**Finding the biaxial strain in the (0001) plane that gives Se (P3_121) the wanted density**

Goal: find the biaxial strain in the (0001) plane at which the density of Se (P3_121) is 5.19 g/cm³, give or take 0.01 g/cm³. The calculations are done with PBE+D3 in GPAW. The available settings are -2.25, -1.5, -0.75 and 0 %, and no others can be run.

The first result, at 0 %, is 5.13 g/cm³. Running -0.75 % next gives 5.19 g/cm³. The choice of side comes from the fact that stretching a crystal usually lowers its density, and the value before it was too low. With that, the result is inside the tolerance and no further runs are needed.